Here 13 crystals that contain barium are checked one at a time for a longitudinal speed of sound of 6.34 km/s, to within 0.10 km/s, using r2SCAN in VASP.

Here is the volume per atom of each candidate, from earlier calculations.

```
candidate,structure,volume per atom (Å³)
BaCaHf2O6,Pmm2,14.05
Ba3SnO,Pm-3m,32.64
BaFeO3,cubic perovskite,12.24
BaIn3,Cu3Au type,31.16
BaS,rock salt,33.56
BaMoO3,cubic perovskite,13.18
BaGe2PbO6,Fm-3m,11.71
BaTiF6,R-3m,14.26
BaAgAs,P6_3/mmc,27.81
BaAgBi,P6_3/mmc,33.46
BaCaZr2O6,P4/mmm,14.39
Ba2MnTeO6,Fm-3m,13.88
BaRuO3,cubic perovskite,13.05
```

Among crystals that contain barium, a larger volume per atom has mostly gone with a lower longitudinal speed of sound in earlier results. That guides the choice here. We start with BaAgAs and get 3.83 km/s. The result is too low. We move to BaGe2PbO6, whose volume per atom is smaller at 11.71 Å³, and get 6.38 km/s. That matches 6.34 km/s within the tolerance, so this is our crystal.